**Tuning the density of W4Se3S5 (P3m1) by biaxial strain in the (0001) plane**

We seek the biaxial strain in the (0001) plane that brings the density of W4Se3S5 (P3m1) to 8.571 g/cm³. The tolerance is 0.020 g/cm³. Calculations use PBE+D3(BJ) in GPAW. Calculations are available only at -3, -2, -1 and 0 %.

At -2 %, the result is 8.871 g/cm³.
So far the value is too high. The next setting is 0 %, chosen because stretching a crystal usually lowers its density. It gives 8.581 g/cm³.
It matches the target of 8.571 g/cm³ within the tolerance. No further runs are needed.